For InNiPd2 (F-43m), the pressure is sought at which the density equals 11.022 g/cm³ within 0.020 g/cm³. All runs use PET-OMAD-S in UPET. Calculations are available only at the following settings: 0, 2, 4 and 6 GPa.

Starting at 0 GPa yields 10.882 g/cm³.

At this point the value is too low. From physics, pressure raises the density, so 2 GPa comes next, with a result of 11.011 g/cm³.

With that, the result lies within the tolerance, and the search stops after two runs.